The aim is to find the share of I replaced by Cl at which Cs2SnI6 (Fm-3m) has a formation energy of -1.2749 eV/atom to within 0.0300 eV/atom. Each run is a PET-OMat-S calculation in UPET. Only 0, 33.3, 50, 83.3 and 100 % can be used as settings for the runs.

The search begins at 0 %, with a result of -1.0605 eV/atom. Since the first run, at the extreme setting, came out too high, the search can only move in one direction. 50 % comes next and gives -1.3719 eV/atom.

A straight line through the last two runs reaches the target at about 34 %. The nearest available setting is 33.3 %, which gives -1.2646 eV/atom. That matches the target of -1.2749 eV/atom within the tolerance, and the search stops here.